Search among 11 crystals of space group P3m1 that contain nitrogen for a band gap of 1.056 eV, tolerance 0.100 eV. Each candidate run separately with PBEsol in Quantum ESPRESSO. Note on geometry. Relaxed earlier with PBE, a different method. Mean atomic mass for all candidates, known beforehand:

\begin{tabular}{lr}
\hline
candidate & mean atomic mass (u) \\
\hline
AlB5N6 & 14 \\
WMo7N8 & 60 \\
Sc2InBN4 & 34 \\
TiMoN2 & 43 \\
In2PN & 69 \\
Ga2AsN & 57 \\
ScBN2 & 21 \\
YAl2BN4 & 26 \\
AlGaBN3 & 25 \\
ScGaBN3 & 28 \\
Al2PN & 25 \\
\hline
\end{tabular}

For crystals of space group P3m1 that contain nitrogen, a higher mean atomic mass mostly goes with a smaller band gap. That is from earlier results. We use it to pick the next candidate.

Started with ScBN2. Got 2.002 eV. Over target, so higher mean atomic mass next. Candidate Sc2InBN4, mean atomic mass 34 u. Result: 1.042 eV. This crystal is the one we wanted. Search done after two runs.